Which of 14 crystals that contain selenium has a band gap of 1.51 eV, within 0.08 eV? The band gap is calculated with HSE06@PBE in GPAW, one candidate at a time. The geometries used here had been relaxed with PBE.

Each candidate is listed below with its mean atomic mass, which is already known.

\begin{tabular}{lr}
\hline
candidate & mean atomic mass (u) \\
\hline
In2CdTe2Se2 (Aem2) & 108 \\
Ga2Tl2Te3Se (Fmm2) & 126 \\
Bi2Se3 (Pnma) & 131 \\
Na2ZnSe2 (P2\_1/c) & 54 \\
LaLuSe3 (P2\_1/m) & 110 \\
CsYCdSe3 (Cmcm) & 95 \\
BeCdSeS (Cm) & 58 \\
Ga2Se2S (P1) & 66 \\
Li2Se (antifluorite) & 31 \\
Na2Se (antifluorite) & 42 \\
MgCd5Te3Se2S (Cm) & 97 \\
RbBiSe2 (R-3m) & 113 \\
GaSbSe3 (Cc) & 86 \\
Ga2Tl2Te3Se (Cmmm) & 126 \\
\hline
\end{tabular}

In earlier results for crystals that contain selenium, the band gap is mostly smaller when the mean atomic mass is higher. This relation is used to select the next candidate.

For GaSbSe3, the first candidate, the band gap comes out as 1.67 eV. The value lies above the target, so CsYCdSe3, whose mean atomic mass is higher at 95 u, is calculated next. It gives 2.95 eV. For CsYCdSe3, the result departed from the target, in contrast to the expected trend. This shows that the mean atomic mass alone does not decide the result. The search continues. Since the value exceeds the target, a crystal with a higher mean atomic mass is chosen next. This is Bi2Se3, at 131 u, which gives 1.51 eV. The result agrees with the target of 1.51 eV within the tolerance. The search ends with this crystal.